### Which of the crystals of space group I-42m meets the formation energy requirement

This memo describes a search among 11 crystals of space group I-42m for a crystal whose formation energy is -0.46 eV/atom, within 0.10 eV/atom. Each candidate is calculated in turn with PBEsol in GPAW 26.7.0. Previous calculations provide the mean nearest-neighbour distance for all candidates, summarised here.

\begin{tabular}{lr}
\hline
candidate & mean nearest-neighbour distance (Å) \\
\hline
Cu2HgGeTe4 & 2.587 \\
NaAg2PS4 & 2.269 \\
KNa2PS4 & 2.382 \\
NaAg2BiTe4 & 2.790 \\
In8As7P & 2.607 \\
CaTi2PbO6 & 2.069 \\
Cs2GaInSe4 & 2.733 \\
GaInAu2S4 & 2.386 \\
TlAg2PS4 & 2.321 \\
BaZrAl2O6 & 2.019 \\
GaInTl2Se4 & 2.687 \\
\hline
\end{tabular}

In earlier results for crystals of space group I-42m, the mean nearest-neighbour distance and the formation energy mostly rise together, so that a larger mean nearest-neighbour distance tends to mean a higher formation energy. The candidates are picked with this in mind. The search begins with CaTi2PbO6. Its formation energy is -2.77 eV/atom. That is too low. A candidate with a larger mean nearest-neighbour distance is needed, so In8As7P (2.607 Å) comes next and gives -0.21 eV/atom. A linear estimate from the last two results places the target near a mean nearest-neighbour distance of 2.554 Å. The closest remaining candidate is Cu2HgGeTe4 (2.587 Å), which gives -0.10 eV/atom. Against expectation, Cu2HgGeTe4 lies further from the target. The mean nearest-neighbour distance alone does not decide the outcome, so the search goes on. Since the value is too high, the next choice is GaInAu2S4, with a smaller mean nearest-neighbour distance of 2.386 Å. The result is -0.33 eV/atom. A straight line through the last two results puts the target at a mean nearest-neighbour distance of about 2.272 Å. Of the candidates left, NaAg2PS4 comes nearest, at 2.269 Å, and it gives -0.44 eV/atom. With this result, the search for a crystal near -0.46 eV/atom is complete.